I look for the biaxial strain in the (10-10) plane that gives ZnCd3SeS3 (R3m) a mean nearest-neighbour distance of 2.4561 Å, within 0.0010 Å. Method: PET-OMat-S+D3(BJ), run in UPET 0.3.1. The available settings are 0, +0.8, +1.6 and +2.4 %, and nothing in between.

At +1.6 % the result is 2.4493 Å. The value so far is too low. Since stretching a crystal usually moves its atoms apart, I moved to +2.4 %, which gave 2.4562 Å. That is within the tolerance, so I stop here. By interpolation, I estimate 2.4561 Å at about +2.388 %.